**Tuning the minimum direct gap of AlPO4 (P2_1) by biaxial strain in the (010) plane**

Using PBE in Quantum ESPRESSO 7.5, we search for the biaxial strain in the (010) plane that gives AlPO4 (P2_1) a minimum direct gap of 5.482 eV, within 0.010 eV. Calculations were possible only at -3, -1.5, 0, +1.5 and +3 %.

The search begins at +3 %, with a result of 5.370 eV. With the first run at an extreme setting and its value too low, every remaining setting lies on one side of it. Of these, we take 0 % next, and it gives 5.487 eV. That is close enough to the target of 5.482 eV, and the search stops after two runs.